Target: a minimum direct gap of 6.27 eV for BeCl2 (Ibam), within 0.01 eV. Variable: strain along [001] under uniaxial stress. Method: LDA in GPAW 26.7.0 with local orbitals. The geometries had been relaxed with r2SCAN+D3(BJ) before the present calculations. For this search, runs are limited to 0, +1.5, +3 and +4.5 %.

A first calculation at 0 % gives 6.41 eV. The first run used the outermost setting and gave a value that is too high. Only settings on one side remain, so the next run uses +3 %. It gives 6.27 eV. This meets the target of 6.27 eV within the tolerance, and the search is complete after two runs.